Finding the biaxial strain in the (10-10) plane that gives AlGaCu2O4 (P-3m1) a chosen minimum direct gap

We want to find the biaxial strain in the (10-10) plane at which AlGaCu2O4 (P-3m1) has a minimum direct gap of 2.05 eV, give or take 0.01 eV. To get there we run PBE calculations in Quantum ESPRESSO 7.5. The settings we can run are -2.4, -1.6, -0.8 and 0 %, and those are the only ones available to us.

A first run at −1.6 % gives 2.13 eV. The value is above the target, and one point doesn't show us the direction. A second run at 0 % gives 1.97 eV. If we draw a straight line through the last two points, it hits the target near −0.80 %. So we run at −0.8 %, the closest available setting, and get 2.05 eV. Close enough, so no further runs are needed.